For 13 crystals of three elements, the band gap is calculated with r2SCAN+D3(BJ) in the unnamed plane-wave code, candidate by candidate, until one reaches 2.94 eV within 0.20 eV. For each candidate, the formation energy is already known from earlier calculations:

```json
[
  {"candidate": "ThTe2I2 (C2/m)", "formation energy (eV/atom)": -1.33},
  {"candidate": "ZrGeO4 (I4_1/amd)", "formation energy (eV/atom)": -2.82},
  {"candidate": "ZnCdCl4 (C2/m)", "formation energy (eV/atom)": -1.39},
  {"candidate": "HfSeS (C2/m)", "formation energy (eV/atom)": -1.72},
  {"candidate": "Si4Se7S (P3m1)", "formation energy (eV/atom)": -0.43},
  {"candidate": "B2SbN (Amm2)", "formation energy (eV/atom)": 0.58},
  {"candidate": "InBiSe3 (R3m)", "formation energy (eV/atom)": -0.56},
  {"candidate": "Nb3ReSe8 (Cm)", "formation energy (eV/atom)": -0.88},
  {"candidate": "TaNb3S8 (P-3m1)", "formation energy (eV/atom)": -1.26},
  {"candidate": "Bi2TeS2 (R-3m)", "formation energy (eV/atom)": -0.35},
  {"candidate": "B6SbP5 (P31m)", "formation energy (eV/atom)": -0.31},
  {"candidate": "CuH6C2 (P2_1/c)", "formation energy (eV/atom)": 0.13},
  {"candidate": "Sc2Zr2O7 (Fd-3m)", "formation energy (eV/atom)": -3.58}
]
```

The choice of candidate follows a trend from earlier results for crystals of three elements: where the formation energy is higher, the band gap is mostly smaller.

1. The first run, for ZrGeO4, yields a band gap of 5.16 eV.
2. Too high. The next candidate, TaNb3S8, has a higher formation energy of -1.26 eV/atom and gives 0.00 eV.
3. Linear estimate from the last two results: a formation energy of about -2.15 eV/atom. Nearest candidate left: HfSeS, with -1.72 eV/atom, giving 0.90 eV.

Result of the search: no match. Over three runs, the computed values together with the search rule have placed the expected formation energy between -2.82 eV/atom and -1.72 eV/atom, and no untried candidate is in that range. The closest value obtained is 0.90 eV for HfSeS.